## Finding the thickness of a film with (110) faces that gives CdS (zinc blende) a wanted ionisation energy

Question: at what thickness of a film with (110) faces is the ionisation energy of CdS (zinc blende) equal to 5.87 eV, within 0.01 eV? Method: PBEsol calculations with GPAW. The choice is limited to 6.2, 10.3, 14.4 and 18.6 Å, the only settings at which runs can be made.

Start with 18.6 Å: the result is 5.98 eV. The first result, taken at an end of the range, was too high. That leaves settings on one side only, so we go on with 14.4 Å, which yields 5.97 eV. The result moved toward the target but did not reach it. Going further, to 10.3 Å, gives 5.95 eV. Closer, but not there yet, so the next run goes on to 6.2 Å: 5.87 eV. That is close enough to the target of 5.87 eV, and we are done after four runs.